Finding the thickness of a film with (010) faces that gives PbO2 (Pbcn) the wanted ionisation energy

This search looks for the thickness of a film with (010) faces at which the ionisation energy of PbO2 (Pbcn) equals 8.496 eV, with a tolerance of 0.002 eV. The calculations are done with HSE06 in VASP. The crystal structures were relaxed beforehand with r2SCAN. Only the settings 5.9, 8.9, 11.9 and 14.8 Å can be computed.

Run one is made at 14.8 Å and gives 8.419 eV.
A value too low at the extreme setting leaves settings on one side only. Of these, 8.9 Å comes next. Its result is 8.496 eV.
The target was 8.496 eV. This result is within the tolerance, so no further run is needed.